I looked for the biaxial strain in the (0001) plane that brings the band gap of NaLiTaNbO6 (R3) to 3.207 eV, within 0.010 eV, using PBE in CP2K. We can only run at 0, +1.2, +2.4 and +3.6 %, which means the closest match among those is the best we can report.

Starting at 0 %, the result is 3.262 eV.

Since the first run used an extreme setting and its value was too high, the search can only move one way from there. The next run, with +2.4 %, gave 3.134 eV.

From the last two runs, a linear estimate gives about +1.0 %. The next run is at +1.2 %, the closest setting available, and it gives 3.201 eV.

Good enough, as it's inside the tolerance, and the search ends there.